### The biaxial strain in the (110) plane at which AgGaS2 (I-42d) reaches a target band gap

We search for the biaxial strain in the (110) plane that sets the band gap of AgGaS2 (I-42d) to 2.237 eV within 0.007 eV. Each run uses GLLB-SC in GPAW. Structural relaxation preceded these calculations and used HSE06. Calculations are available only at -1.6, -0.8, 0, +0.8 and +1.6 %.

Our first run uses 0 % and returns 2.308 eV. The first value is too high. To learn which way to move, we run at -1.6 %. This gives 2.380 eV. A linear estimate from the last two runs points to about +1.58 %. We run the closest available setting, +1.6 %. This yields 2.241 eV. This is within the tolerance, so no further run is needed.